Search over 8 sheets that contain zirconium. Target ionisation energy: 6.5 eV within 0.1 eV. Each candidate is a separate MS2 calculation in GPAW. The input structures had been relaxed with PBEsol first. For each candidate, the band gap is already known from earlier calculations. The values are:

```
candidate,band gap (eV)
ZrPtSe4,0.33
ZrTiSe4,0.00
ZrHf3Se7S,0.64
Zr4Se3S5,0.96
Zr3SeS5,1.28
ZrSe2,0.63
ZrSnS4,0.68
ZrSeS,0.91
```

Guide for this search: among sheets that contain zirconium, those with a larger band gap mostly have a higher ionisation energy. This comes from earlier results. Candidate 1 is ZrHf3Se7S. The calculated ionisation energy is 5.8 eV. The value is too low, so the search moves to a larger band gap. Zr3SeS5 has 1.28 eV, and its result is 6.5 eV. This crystal fits. The search is complete after two runs.